### Selecting from films that contain bromine by electron affinity

Among 10 films that contain bromine, a crystal with an electron affinity of 1.77 eV, within 0.10 eV, is sought. Candidates are calculated one after another with r2SCAN, using the unnamed plane-wave code. Earlier calculations provide the band gap for every candidate. These values are given in the following table.

| candidate | crystal structure | film | band gap (eV) |
|---|---|---|---|
| RbPb2AsBr2(11-20) | P-6m2 | 8.6 Å | 1.04 |
| Sr10Br2N5F3(001) | – | 13 Å, Br at the surface | 1.37 |
| Cd3Br2F4(111) | – | 10 Å, Br at the surface | 2.69 |
| Ca2BrCl3(11-20) | P-6m2 | 11.8 Å | 4.74 |
| BiSb2I2Br(100) | P2_1 | 8.7 Å | 1.31 |
| KBrO3(11-20) | R3m | 5.9 Å | 5.08 |
| CaBr2(001) | rutile | 8.8 Å | 5.05 |
| CsIBr2(11-20) | R-3m | 12.8 Å | 2.14 |
| K2SeBr2O5(11-20) | – | 12 Å, Se at the surface | 2.67 |
| Ge3Br(111) | – | 10 Å, H-capped, Br at the surface | 0.58 |

In earlier results for films that contain bromine, the band gaps and electron affinities mostly move in opposite directions: a larger band gap goes with a smaller electron affinity. The search draws on this.

The first calculation concerns BiSb2I2Br(100). Its electron affinity comes out at 4.21 eV.

The result lies above the target. Moving to a larger band gap, the next candidate is CaBr2(001) (5.05 eV), which gives 1.88 eV.

As the value is too high, a candidate with a larger band gap is selected, namely KBrO3(11-20), with 5.08 eV. Its result is 1.82 eV.

This crystal is therefore the one sought, and the search ends here.